**Screening films with (100) faces for a target ionisation energy**

One candidate at a time, the ionisation energy of 11 films with (100) faces is calculated with PBEsol in VASP until one lies within 0.08 eV of 5.89 eV.

Earlier calculations give the mean nearest-neighbour distance of each candidate, as listed below.

```
candidate,crystal structure,film,mean nearest-neighbour distance (Å)
Bi2Se3(100),Pnma,17.5 Å,2.781
CsCNO(100),Pnma,11.7 Å,1.670
BeO(100),P4_2/mnm,11.5 Å,1.583
Te8S(100),C2,3.7 Å,2.674
BaZrS3(100),Pnma,10.6 Å,2.589
Zn2AgBO4(100),I-42m,4.7 Å,1.702
Pb4Te3S(100),C2/m,7.3 Å,2.948
CaLi2GeO4(100),I-42m,5.1 Å,1.859
HfO2(100),rutile,12.0 Å,2.014
LaScO3(100),Pnma,8.7 Å,2.109
LiCoPO4(100),I-4,9.5 Å,1.646
```

For films with (100) faces, earlier results point to a link: a larger mean nearest-neighbour distance usually comes with a lower ionisation energy. The search uses this as a guide. First in line is Pb4Te3S(100), whose ionisation energy is 5.00 eV. This is too low, so a crystal with a smaller mean nearest-neighbour distance is next: BaZrS3(100), with 2.589 Å. It gives 5.82 eV. After two runs, BaZrS3(100) reaches 5.82 eV and so meets the target of 5.89 eV.